# Finding the biaxial strain in the (001) plane at which MnPbO4 (Cmmm) reaches the wanted volume per atom

Goal: the biaxial strain in the (001) plane at which the volume per atom of MnPbO4 (Cmmm) reaches 11.369 Å³, within 0.030 Å³. Calculations with PBEsol in VASP 6.6.1 answer this. At present, runs can be done only at -1.5, 0, +1.5 and +3 %.

At 0 %, the first run gives 11.587 Å³.

It is known that stretching a crystal usually gives it more volume. With the value too high, the next setting is −1.5 %, and it gives 11.373 Å³.

The result meets the target of 11.369 Å³ within tolerance, and the search is complete.